Among 9 films that contain sulfur, we look for one with an electron affinity of 5.4 eV, within 0.1 eV. Each candidate is calculated in turn with PBEsol in SIESTA 5.4.2.

Known from earlier work, the band gap of each candidate is shown below.

| candidate | crystal structure | film | band gap (eV) |
|---|---|---|---|
| ZnCdSeS(11-20) | P3m1 | 8.1 Å | 2.225 |
| Cd2SeS(11-20) | P3m1 | 4.2 Å | 2.552 |
| CuAsS(100) | Pnma | 11.3 Å | 0.244 |
| GaAgSeS(010) | Cc | 8.2 Å | 1.617 |
| Ti3Sn3Se2S10(110) | – | 8 Å, Se at the surface | 0.474 |
| MgCd2S3(11-20) | P3m1 | 6.1 Å | 2.380 |
| CdS(110) | zinc blende | 12.5 Å | 1.649 |
| ZrHfS4(010) | P2_1/c | 12.5 Å | 0.871 |
| Mg4TeS3(11-20) | P3m1 | 8.3 Å | 2.655 |

Within films that contain sulfur, earlier results link a larger band gap to a smaller electron affinity in most cases. This points the search to the next candidate.

Starting with ZnCdSeS(11-20), we obtain an electron affinity of 3.9 eV. The last value is too low. A smaller band gap points to Ti3Sn3Se2S10(110), at 0.474 eV, which gives 5.5 eV. With a value this close to the target of 5.4 eV, this crystal is the answer, found after two runs.